Locating a target maximum zone-centre phonon frequency without LO shift among crystals of space group P-3m1

Among 8 crystals of space group P-3m1, the search is for one with a maximum zone-centre phonon frequency without LO shift of 217.9 cm⁻¹ within 20.0 cm⁻¹, using SevenNet-l3i5 calculations in SevenNet, one candidate at a time.

From earlier calculations, the mean nearest-neighbour distances of the candidates are as follows.

```
candidate     mean nearest-neighbour distance (Å)
Sr2TiGeO6                                    2.09
MnPd9Pt2                                     2.78
HfNbC2                                       2.32
Hf3Ta3Al6C10                                 2.11
TaMoN2                                       2.23
Hf3V3Al6C10                                  2.08
CoCu                                         2.48
Hf3Nb3Al6C10                                 2.11
```

Guiding the choice is a trend seen in earlier results for crystals of space group P-3m1, where a larger mean nearest-neighbour distance mostly goes with a lower maximum zone-centre phonon frequency without LO shift.

1. For HfNbC2, the first candidate, the maximum zone-centre phonon frequency without LO shift comes out as 630.9 cm⁻¹.
2. This is too high, so a crystal with a larger mean nearest-neighbour distance is next: MnPd9Pt2, with 2.78 Å. It gives 204.6 cm⁻¹.

That value lies close enough to 217.9 cm⁻¹, and this crystal ends the search after two runs.